Target: a lattice parameter a of 9.60 Å for Sr3CdFe2O6 (C2/m), with a tolerance of 0.03 Å. The setting to vary is the share of Sr replaced by Ba, and the calculations use PBE in VASP. Only the settings 0, 33.3, 66.7 and 100 % are available, so the search is limited to these values.

The first run, at 0 %, gives 9.02 Å.

The value from the first run, made at the extreme setting, is too low. With only one direction left, we take 33.3 % next. The result is 9.28 Å.

From the last two runs, a linear estimate points to 74 %. Rounding to the nearest available setting, we run at 66.7 % and obtain 9.42 Å.

The step helped but was too small. A run further along, at 100 %, gives 9.59 Å.

This meets the target of 9.60 Å within the tolerance. The search is complete.